Aim: find the share of Rb replaced by K at which Rb2NiO2 (I4/mmm) has a band gap of 1.045 eV, within 0.010 eV. The runs use PBE in the unnamed code. The set-up allows 0, 25, 50, 75 and 100 % only, so any answer has to come from one of these.

First run at 75 %: 0.946 eV. The result falls short of the target, but one run alone says nothing about the direction, so 100 % is tried next and gives 0.891 eV.

A straight line through the last two runs reaches the target at about 30 %. The nearest setting available is 25 %, which gives 1.044 eV. That is near enough to 1.045 eV. Search finished after three runs.

Summary of the runs, in chronological order:

| share replaced (%) | band gap (eV) |
|---|---|
| 75 | 0.946 |
| 100 | 0.891 |
| 25 | 1.044 |